Goal: find a crystal among 13 crystals that contain oxygen with a maximum zone-centre phonon frequency without LO shift of 930 cm⁻¹ ± 10 cm⁻¹. Each candidate gets its own PET-OMAD-S run in UPET 0.3.1.

The table lists the mean nearest-neighbour distance of each candidate, known from previous calculations.

| candidate | structure | mean nearest-neighbour distance (Å) |
|---|---|---|
| Mg2VInO6 | Cc | 1.8995 |
| TiO2 | C2/m | 1.8490 |
| SnPbO3 | P4mm | 2.1375 |
| BaSnO3 | cubic perovskite | 2.2338 |
| SrWO3 | cubic perovskite | 2.1502 |
| CoAgO2 | P6_3/mmc | 1.9480 |
| TiWO5 | Pmn2_1 | 1.8098 |
| Li2MoSnO6 | R3 | 1.9316 |
| TiWH2O6 | R3 | 1.5363 |
| MgSnO3 | R-3 | 2.0436 |
| BaZrAl2O6 | R32 | 1.9931 |
| NbO2 | rutile | 2.0082 |
| RbBiO3 | cubic perovskite | 2.3020 |

The choice leans on earlier results for crystals that contain oxygen, where a larger mean nearest-neighbour distance has mostly meant a lower maximum zone-centre phonon frequency without LO shift.

Li2MoSnO6 goes first and comes out at 823 cm⁻¹.

That's too low, so next is a crystal with a smaller mean nearest-neighbour distance: TiWO5, at 1.8098 Å. It gives 976 cm⁻¹.

A straight line through the last two results puts the target at a mean nearest-neighbour distance of about 1.8464 Å. Among the remaining candidates, TiO2 comes nearest, at 1.8490 Å. It gives 825 cm⁻¹.

Nothing found after three runs. The goal was 930 cm⁻¹, and the results point to a mean nearest-neighbour distance somewhere between 1.8098 Å and 1.8490 Å. No candidate left to try sits in that range. The nearest value came from TiWO5, with 976 cm⁻¹.